Finding the strain along [0001] under uniaxial stress that sets the density of BeO (wurtzite)

Which strain along [0001] under uniaxial stress brings the density of BeO (wurtzite) to 3.076 g/cm³ within 0.006 g/cm³? Runs with PBEsol in VASP answer this. Calculations exist for -3, -1.5, 0, +1.5 and +3 % and for no other settings.

First run: 0 %, giving 3.014 g/cm³. Because stretching a crystal usually lowers its density, a result that is too low calls for a move toward -3 %. That run gives 3.074 g/cm³. This is within the tolerance, so the search ends.